This workflow searches for the pressure that brings the mean nearest-neighbour distance of Bi (R-3m) to 3.0694 Å (tolerance 0.0010 Å). Each run is a PET-OMAD-S calculation in UPET 0.3.1. No intermediate settings are available, as runs are limited to 0, 1, 2 and 4 GPa.

The first run, at 0 GPa, gives 3.0784 Å. Because pressure usually brings the atoms closer together and the current value is too high, the workflow selects 2 GPa as the next setting. It returns 3.0637 Å. Drawing a straight line through the two most recent points suggests about 1.2 GPa. The closest setting that can be used is 1 GPa, yielding 3.0699 Å. The result is close enough to 3.0694 Å, and the search stops here after three runs.

All runs from this workflow are summarised in the following table, in order of execution.

| pressure (GPa) | mean nearest-neighbour distance (Å) |
|---|---|
| 0 | 3.0784 |
| 2 | 3.0637 |
| 1 | 3.0699 |